# GaNi (CsCl type): biaxial strain in the (110) plane required for a specified mean nearest-neighbour distance

The mean nearest-neighbour distance of GaNi (CsCl type) depends on the biaxial strain in the (110) plane, and LDA runs in GPAW are used to find where it reaches 2.44 Å, within 0.01 Å. Runs are available only at the following settings: -3, -2, -1 and 0 %.

The search starts at −2 %, where the result is 2.42 Å. It is known that stretching a crystal usually moves its atoms apart. As the value so far is too low, −1 % is the appropriate next setting. It yields 2.44 Å. The result matches the target 2.44 Å within the tolerance, so no further runs are needed.